At which pressure does the lattice parameter a of AlB2P3 (Cmcm) attain 3.34 Å, within a tolerance of 0.01 Å? This question is addressed by rev-vdW-DF2 calculations in VASP. In the present work, only the settings 0, 1.5, 3 and 6 GPa were accessible to calculation.

An initial calculation at 0 GPa yields 3.38 Å.
The current value is too high. As pressure usually shortens the lattice parameters, the appropriate next setting is 1.5 GPa, for which the calculation returned 3.37 Å.
A linear estimate based on the last two runs places the target near 6.0 GPa. The closest available setting is 6 GPa, which yields 3.34 Å.
This falls within the tolerance, and the search is accordingly concluded.